Which of the films with (110) faces has the target electron affinity?

This search covers 11 films with (110) faces. The goal is an electron affinity of 0.9 eV within 0.1 eV, and we calculate candidates one at a time using RPBE in GPAW. The geometries come from an earlier relaxation with PBE.

The table below lists the band gap for each candidate, taken from earlier calculations.

```
candidate     crystal structure                     film  band gap (eV)
ZnS(110)            zinc blende                    3.8 Å          3.147
BN(110)             zinc blende                    6.4 Å          2.273
AlAs(110)           zinc blende                   10.1 Å          0.861
MgO(110)                      –  10 Å, Mg at the surface          2.113
ZrSnSe4(110)               Imma                    8.2 Å          0.372
ZrTiO4(110)              Pmc2_1                   10.8 Å          2.983
CsKF2(110)               P4/mmm                    5.8 Å          4.133
SiC(110)            zinc blende          4.7 Å, H-capped          2.850
Ga2AsP(110)              Pmc2_1                    3.4 Å          2.157
NaAgO(110)         half-Heusler                    6.0 Å          0.498
HgSe(110)           zinc blende                    4.4 Å          1.343
```

Among films with (110) faces, a larger band gap has mostly gone with a smaller electron affinity in earlier results. We use that to guide the choice.

Our first calculation is for ZrSnSe4(110) and gives 5.3 eV. The value lies above the target, and CsKF2(110), whose band gap of 4.133 eV is larger, is tried next. The result is 0.9 eV. So this is the one, and no further candidates need checking.